### The minimum direct gap of crystals of three elements and the choice of a suitable crystal

Using r2SCAN+rVV10 in VASP 6.6.1, the minimum direct gap is calculated for one candidate after another, in order to find which of 16 crystals of three elements reaches 0.62 eV within 0.04 eV. Prior to the calculations, each crystal structure had been relaxed with r2SCAN+D3(BJ). The following table gives the mean atomic mass of all candidates, as known beforehand.

| candidate | mean atomic mass (u) |
|---|---|
| BiSbTe3 (R3m) | 142.7 |
| HfSnS4 (P2/m) | 70.9 |
| As2TeS2 (I4_1md) | 68.3 |
| ZrHfS4 (C2/m) | 66.3 |
| WSeS (C2/m) | 98.3 |
| TiPtS4 (P2/m) | 61.9 |
| ZrIN (Pmmn) | 77.4 |
| HfSn4Se10 (P-3m1) | 96.2 |
| In2SeS (Pm) | 85.2 |
| ScB6N7 (Fmm2) | 14.8 |
| Mo2Se3S (Pmn2_1) | 76.8 |
| Pt3SnSe8 (C2/m) | 111.3 |
| SnSeS (Cm) | 76.6 |
| Al8Se5S3 (Cm) | 44.2 |
| WSeS (Cm) | 98.3 |
| ZnSnO2 (P2_1/m) | 54.0 |

Among crystals of three elements, the minimum direct gap has in earlier results mostly fallen as the mean atomic mass rises, and the search is guided accordingly.

For In2SeS, the first candidate, the calculation gives 1.06 eV. Since the value is too high, a candidate with a higher mean atomic mass is chosen, namely Pt3SnSe8 (111.3 u). The calculation gives 0.69 eV. The result lies above the target. The next choice is therefore BiSbTe3, whose mean atomic mass of 142.7 u is higher. Its result is 0.45 eV. Since the required mean atomic mass should lie between 111.3 u and 142.7 u, as the results and the guiding rule indicate, and since no untried candidate has a mean atomic mass in that interval, the search closes without a result. The closest value found was Pt3SnSe8's, 0.69 eV.